The question here is which of 12 films that contain germanium has an ionisation energy of 9.14 eV, within 0.20 eV. We calculate the ionisation energy for one candidate at a time with PBE0@PBE in GPAW 26.7.0. All geometries were relaxed with PBE beforehand.

Earlier calculations give the band gap for each candidate:

| candidate | crystal structure | film | band gap (eV) |
|---|---|---|---|
| Ge3SeO5(001) | – | 11 Å, Se at the surface | 3.120 |
| Ge2SnN4(010) | P2_1/m | 6.4 Å | 2.243 |
| HfGeO4(001) | I4_1/a | 7.9 Å | 6.068 |
| SiGeO4(010) | Cmmm | 12.4 Å | 4.815 |
| SiGe6(100) | C2/m | 16.3 Å, H-capped | 1.855 |
| GeO2(0001) | P3_121 | 5.8 Å | 4.548 |
| HfGeTe4(110) | Cmc2_1 | 11.5 Å | 1.576 |
| Si2GeN4(010) | P2_1/m | 7.5 Å | 2.941 |
| SiGe5(100) | Imm2 | 6.1 Å, H-capped | 2.663 |
| Ge5Te3SeS(010) | Cm | 8.2 Å | 1.932 |
| GeSnO4(010) | P2_1/c | 9.9 Å | 3.165 |
| GeSnN2(010) | Ima2 | 11.7 Å | 1.901 |

For films that contain germanium, earlier results suggest that the band gap and the ionisation energy tend to rise together: a larger band gap mostly means a higher ionisation energy. That guides which candidate to try. Our first calculation is for SiGeO4(010). The result is 9.58 eV. The result is above the target, so we move to a smaller band gap and try GeO2(0001), at 4.548 eV. It gives 9.99 eV. GeO2(0001) does not follow the rule of thumb: its result moved away from the target. So the band gap is not everything, and we continue. To bring the value down, we choose a crystal with a smaller band gap, namely GeSnO4(010) (3.165 eV). The result is 9.28 eV. The result falls inside the tolerance, so this crystal is the one we were after.